The question is at which biaxial strain in its plane the mean nearest-neighbour distance of Sb2TeSe2 (single layer) reaches 2.918 Å, within 0.002 Å. We answer it with PBE calculations in VASP. The available runs are at -1.5, 0, +1.5 and +3 % only.

At 0 % the result is 2.930 Å. The value so far is too high. Since stretching a crystal usually moves its atoms apart, the next setting to try is −1.5 %, and it gives 2.917 Å. That is within the tolerance, so the search stops here. Between the runs, a setting of about −1.38 % would hit 2.918 Å exactly.